Finding the thickness of a film with (110) faces that gives GaCuSe2 (I-42d) the ionisation energy we want

At which thickness of a film with (110) faces does GaCuSe2 (I-42d) reach an ionisation energy of 5.00 eV, within 0.01 eV? I worked this out with PBE calculations in GPAW. Relaxation of the structures was done earlier, with PBEsol. Keep in mind that the calculations can only be done at 5.9, 9.8, 13.8 and 17.7 Å.

At 5.9 Å, the first result was 5.28 eV. After the first result came back too high at an end of the range, the search could only go one way. 13.8 Å was next in line and returned 5.04 eV.

The step was in the right direction but too short, so the next run was at 17.7 Å, giving 5.00 eV. Since that falls inside the tolerance, no further runs were needed. In total it took three runs.

For reference, here are all of these runs in a table, in the order they were done.

```
thickness (Å),ionisation energy (eV)
5.9,5.28
13.8,5.04
17.7,5.00
```